**Determination of the biaxial strain in its plane at which SnSeS (single layer) attains a specified band gap**

The band gap of SnSeS (single layer) is to be brought to 0.86 eV, within 0.02 eV, by adjusting the biaxial strain in its plane. Each run is a PBE+D3(BJ) calculation in Quantum ESPRESSO. Only the settings -1.2, 0, +1.2 and +2.4 % may be used for the runs.

The search begins at 0 %, which gives 0.91 eV.

The result lies above the target. To learn which way to go, a second calculation is made at +2.4 %, giving 1.06 eV.

The straight line through the two most recent results meets the target at about −0.8 %. The nearest possible setting is −1.2 %, and it gives 0.83 eV.

No available setting meets the target. Settings −1.2 % and 0 % are adjacent and bracket 0.86 eV, yet both miss it by more than the tolerance. The nearer result, 0.83 eV, comes from −1.2 %, and a straight line between the two results crosses the target at roughly −0.8 %.